**Finding the strain along the line at right angles to a shortest lattice vector under uniaxial stress that gives MgCdCl4 (single layer) a wanted band gap**

Our aim is to tune the strain along the line at right angles to a shortest lattice vector under uniaxial stress until the band gap of MgCdCl4 (single layer) equals 4.11 eV within 0.01 eV, with every step computed using PBEsol in GPAW. The settings available for the runs are limited to 0, +1, +2 and +4 %.

At 0 %, the initial run gives a value of 4.25 eV. An extreme setting was used for the first run, and the value it produced is too high. This leaves settings on one side only, and the natural next step is +2 %. That run gives 4.18 eV. Drawing a straight line through the two latest results, we expect the target near +4.0 %. We therefore run at +4 %, the closest setting available, and obtain 4.10 eV. With this result inside the tolerance, the search stops, having taken three runs in total.